# Finding a crystal with a required effective hole mass among crystals of space group P6_3mc

Here we search 10 crystals of space group P6_3mc for one with an effective hole mass of 0.225 mₑ, accepting a deviation of 0.020 mₑ. The calculations, made one candidate at a time, use GLLB-SC in GPAW. The crystal structures used here had previously been relaxed with PBE. For each candidate, the minimum direct gap is known from earlier calculations and is shown below.

```
candidate,minimum direct gap (eV)
CdS,2.3
K6ZnTe4,3.8
ZnS,3.5
MgZnSe2,2.8
MgBeSe2,4.5
GeSiC2,4.3
Zn3Te2Se,1.1
ZnTe,1.8
Mg3Te2Se,3.9
Si2GeC3,4.5
```

For crystals of space group P6_3mc, earlier results suggest a simple rule: where the minimum direct gap is larger, the effective hole mass is mostly larger as well. We let this rule guide the search.

The first candidate is GeSiC2, with a calculated effective hole mass of 0.579 mₑ. The result lies above the target. We therefore turn to MgZnSe2, which has a smaller minimum direct gap of 2.8 eV, and obtain 0.419 mₑ. This is too high, so we next choose a crystal with a smaller minimum direct gap: CdS, whose minimum direct gap is 2.3 eV. It gives 0.410 mₑ. Since the value is too high, the next candidate should have a smaller minimum direct gap. We take ZnTe (1.8 eV) and find 0.217 mₑ. This is the crystal we were looking for, and the search ends here after four runs.